To find which of 15 films that contain gallium has a minimum direct gap of 1.812 eV within 0.060 eV, I calculated the candidates one by one with PBE in VASP. Earlier calculations provide the mean nearest-neighbour distance for each candidate, as listed in the following table.

```
candidate	crystal structure	film	mean nearest-neighbour distance (Å)
GaInAsP(11-20)	P3m1	6.2 Å	2.44
AlGaWO6(100)	P-42_1m	6.9 Å	1.84
AlGa3As2P2(010)	Cm	9.9 Å	2.39
AlGaO3(11-20)	R3c	9.9 Å	1.87
Al2Ga2AsP3(010)	Cm	3.9 Å	2.32
GaSb(10-10)	wurtzite	7.6 Å	2.65
AlGa3InP5(100)	–	9 Å, In at the surface	2.40
Ga2BiP(11-20)	R3m	8.4 Å	2.48
Ga2In3As4P(11-20)	R3m	4.2 Å	2.49
ScAlGa2O6(100)	–	12 Å, Sc at the surface	1.87
AlGa2P2N(100)	Imm2	5.5 Å	2.13
Ga2In3As2P3(100)	Imm2	4.1 Å	2.45
Ga2PN(11-20)	R3m	5.3 Å	2.03
ScGaN2(11-20)	P3m1	8.5 Å	1.96
Al2Ga3Sb3As2(11-20)	R3m	8.5 Å	2.57
```

Among films that contain gallium, a larger mean nearest-neighbour distance has mostly gone with a smaller minimum direct gap in earlier results, and I chose candidates accordingly. The minimum direct gap of AlGa3As2P2(010), the first candidate, is 1.200 eV. Since the result falls short of the target, the next candidate has a smaller mean nearest-neighbour distance. I took AlGa2P2N(100) (2.13 Å) and obtained 0.392 eV. This does not follow the rule of thumb: AlGa2P2N(100) lies further from the target. The mean nearest-neighbour distance alone therefore does not decide the result, and I continued. To raise the result, I turned to AlGaWO6(100), which has a smaller mean nearest-neighbour distance of 1.84 Å. Its result is 1.990 eV. Because this is too high, I picked AlGaO3(11-20) next, with a larger mean nearest-neighbour distance (1.87 Å). The calculation yields 2.132 eV. The result of AlGaO3(11-20) departs from the expected trend and moves away from the target, so more than the mean nearest-neighbour distance is involved. The search went on. Since the result exceeds the target, the next candidate has a larger mean nearest-neighbour distance. I took ScGaN2(11-20) (1.96 Å) and obtained 1.780 eV. With this result, the crystal meets the target value 1.812 eV, and no further candidates were needed.